We look for the biaxial strain in the (0001) plane at which ZrTiNb2N4 (R3m) has a volume per atom of 10.74 Å³, within 0.02 Å³. All runs use PBEsol in Quantum ESPRESSO. Runs are possible only at -2, -1, 0, +1 and +2 %.

Starting at 0 % gives 10.51 Å³. The value so far is too low. Since stretching a crystal usually gives it more volume, the next run used +2 %, which gave 10.74 Å³. That lies within tolerance of the target of 10.74 Å³. The search ends after two runs.